We have 14 crystals of space group P4mm that contain rhodium and want one with a Debye temperature of 466 K, give or take 8 K. Each candidate gets its own PET-OMat-S calculation in UPET.

The following table gives the known mean atomic mass of each candidate.

\begin{tabular}{lr}
\hline
candidate & mean atomic mass (u) \\
\hline
Al6Ni2PtRh3 & 65.3 \\
NbAlRhRu & 81.0 \\
Al3CoNiRh & 50.2 \\
NbGaRhRu & 91.7 \\
NbCuRhRu & 90.1 \\
Al4CoRh2Ru & 59.2 \\
TiCo3Rh3Mo & 78.7 \\
Ti2CuRh & 65.5 \\
NbAlCuRh & 71.6 \\
TiAlCoRh & 59.2 \\
Al3NiCuRh & 51.0 \\
Al3NiPtRh & 72.9 \\
Ti5Al10Rh & 38.3 \\
TaCuRhRu & 112.1 \\
\hline
\end{tabular}

In earlier results for crystals of space group P4mm that contain rhodium, candidates whose mean atomic mass is higher mostly have a Debye temperature that is lower. This guides which one the search tries.

First up is NbCuRhRu, yielding 361 K.

Too low. We turn to Al6Ni2PtRh3, whose mean atomic mass is lower at 65.3 u, and obtain 412 K.

On a straight line, the target sits at a mean atomic mass around 39.0 u. We pick Ti5Al10Rh, whose mean atomic mass of 38.3 u comes closest, and obtain 543 K.

A straight line through the last two results puts the target at a mean atomic mass of about 54.2 u. Of the remaining candidates, Al3NiCuRh comes nearest with 51.0 u, and it gives 464 K.

With that, the search finds its crystal and ends.